A worked example: share of As replaced by P and the volume per atom of GaAlAs2 (Pmn2_1)

For GaAlAs2 (Pmn2_1), we look for the share of As replaced by P that gives a volume per atom of 22.128 Å³ (within 0.100 Å³). Calculations with PBEsol in VASP 6.6.1 will tell us. Keep in mind that we cannot pick any setting we like. Runs exist for 0, 25, 50, 75 and 100 % and nothing else.

We begin with a run at 0 %. It returns 22.809 Å³.

We started at the extreme setting. The value was too high. So we can only move in one direction, and 50 % comes next. It gives 21.506 Å³.

From a straight line through the last two results, we expect the target near 26 %. The nearest setting on offer is 25 %. There we get 22.153 Å³.

That meets the tolerance. No further runs are needed.